## Screening crystals that contain niobium for a wanted density of states near the Fermi level

The question is which of 13 crystals that contain niobium has a density of states near the Fermi level of 0.639 states/eV per atom, within 0.030 states/eV per atom. The density of states near the Fermi level is calculated for one candidate at a time with r2SCAN+D3(BJ) in the unnamed plane-wave code. Earlier calculations give the volume per atom for every candidate, listed below.

```
candidate  structure  volume per atom (Å³)
NbN        NiAs type                10.539
NbMoS4         P-6m2                18.649
NbMoS4            Cm                18.471
TiNb2Re         P2/m                16.325
NbSe2       P6_3/mmc                22.289
TiNbCN        P4/mmm                10.325
TiNbSi3Ge         C2                14.441
NbP2          P6/mmm                14.458
NbSe2            R3m                22.033
HfTaNbC3        Imm2                11.450
Nb2CuRu         Cmmm                15.095
HfNb3N4       I4/mmm                10.834
NbTe2       P6_3/mmc                27.195
```

Among crystals that contain niobium, the earlier results show a trend: a larger volume per atom mostly comes with a higher density of states near the Fermi level. This tells us where to look.

1. I started with Nb2CuRu, whose density of states near the Fermi level comes out as 0.760 states/eV per atom.
2. Too high, so the next choice is TiNbSi3Ge, whose volume per atom is smaller at 14.441 Å³. The result is 0.239 states/eV per atom.
3. Since the result is too low, I moved to a crystal with a larger volume per atom, namely NbP2 (14.458 Å³), which gives 0.639 states/eV per atom.

With this result the crystal counts as a match for 0.639 states/eV per atom, and no further candidates need to be checked.